InI (Cmcm): Young's modulus as a function of pressure

Which pressure gives InI (Cmcm) a Young's modulus of 37.73 GPa? The tolerance is 0.80 GPa. Runs with PET-OMAD-S in UPET settle this. Only the settings 0, 1, 2, 3 and 4 GPa are available for runs.

The search starts at 0 GPa. The value there is 25.07 GPa. The first setting tried was the outermost one available. The value it produced was too low. Only one direction is left open. The next run uses 2 GPa and returns 33.36 GPa.

A linear estimate from the last two runs puts the target near 3.1 GPa. The run is made at 3 GPa, the closest setting. The result is 37.99 GPa. The tolerance is met. The search is complete after three runs.

Every run is listed in the table that follows. The rows keep the order in which the runs were made.

| pressure (GPa) | Young's modulus (GPa) |
|---|---|
| 0 | 25.07 |
| 2 | 33.36 |
| 3 | 37.99 |